# In4I2BrCl (Cm): finding the pressure that gives the wanted lattice parameter c

This search looks for the pressure giving In4I2BrCl (Cm) a lattice parameter c of 8.969 Å, with a tolerance of 0.007 Å. Each run is an LDA calculation in CP2K 2026.2. The set-up allows 0, 0.5, 1 and 1.5 GPa only, so any answer has to come from one of these.

Starting at 0 GPa, the result is 9.020 Å.

0.5 GPa was chosen next because pressure usually shortens the lattice parameters and the last value was too high. It comes out at 8.972 Å. That is near enough to 8.969 Å. Search finished after two runs.